Finding a crystal among gallium-doped crystals that has the wanted change in volume per atom

The aim is to find, among 11 gallium-doped crystals, one with a change in volume per atom of 3.3 %, within 0.1 %. We calculate the change in volume per atom for one candidate at a time with HSE06 in the unnamed code. From earlier calculations, the candidates have the following values of distance to the site's neighbours:

| candidate | crystal structure | defect | mean distance to neighbours (Å) |
|---|---|---|---|
| Zn4BeTe2Se3 | Imm2 | Ga-doped, cell of 30 atoms | 2.66 |
| InPd3 | I4/mmm | Ga-doped, cell of 32 atoms | 2.79 |
| Al3InBAs5 | R3m | Ga-doped, cell of 40 atoms | 2.42 |
| AlAs | NiAs type | Ga-doped, cell of 48 atoms | 2.65 |
| MgAl2O4 | Cmcm | Ga-doped, cell of 70 atoms | 1.98 |
| PdPt2 | I4/mmm | Ga-doped, cell of 27 atoms | 2.74 |
| CdAg2SiS4 | Pmn2_1 | Ga-doped, cell of 32 atoms | 2.28 |
| Bi2SiO5 | Cmc2_1 | Ga-doped, cell of 32 atoms | 1.83 |
| Ti3In | P6_3/mmc | Ga-doped, cell of 24 atoms | 2.87 |
| TaGe2 | P6_222 | Ga-doped, cell of 27 atoms | 2.78 |
| ZnAg2GeTe4 | I-4 | Ga-doped, cell of 32 atoms | 2.63 |

For gallium-doped crystals, earlier results point to a rule: a larger distance to the site's neighbours usually means a smaller change in volume per atom. That guides the choice of candidates.

1. We start with Ga-doped CdAg2SiS4, which gives 0.6 %.
2. Too low. We move to a smaller distance to the site's neighbours and try Ga-doped Bi2SiO5 (1.83 Å), which gives 3.3 %.

This is the crystal the search was after, found after two runs.